# Which biaxial strain in the (001) plane yields the wanted minimum direct gap for CdSiGeSnO7 (P1)

Task: find the biaxial strain in the (001) plane at which the minimum direct gap of CdSiGeSnO7 (P1) reaches 2.117 eV, within 0.020 eV. Calculations with PBEsol in CP2K answer this. All crystals were relaxed with PBE first. Runs are possible only at -2, -1, 0, +1 and +2 %.

At 0 %, the first result is 2.046 eV.

That is too low. One run cannot show which way to go, so a second one follows at +1 %. It gives 1.966 eV.

The last two results, joined by a straight line, point to about -0.9 %. At -1 %, the closest setting, the value is 2.119 eV.

Close enough to 2.117 eV. The search stops after three runs.